## Dependence of the band gap of GaAlAs2 (P3m1) on pressure

For GaAlAs2 (P3m1), the pressure that gives a band gap of 0.85 eV within 0.01 eV is determined with PBE, using GPAW. Calculations can be carried out at 0, 0.5, 1, 1.5 and 2 GPa and at no other settings.

At 0 GPa, a value of 0.76 eV is obtained in the first run. 0.5 GPa was chosen next and gave 0.81 eV. It was selected because the first run, made at an extreme setting, gave a value that was too low, which leaves only the settings on one side. A straight-line estimate through the last two points gives about 0.90 GPa. The nearest available setting is 1 GPa, and it yields 0.86 eV. This meets the target: at 1 GPa, a value of 0.86 eV is obtained.

All runs described above are listed below in the order in which they were made.

```
pressure (GPa)  band gap (eV)
0                        0.76
0.5                      0.81
1                        0.86
```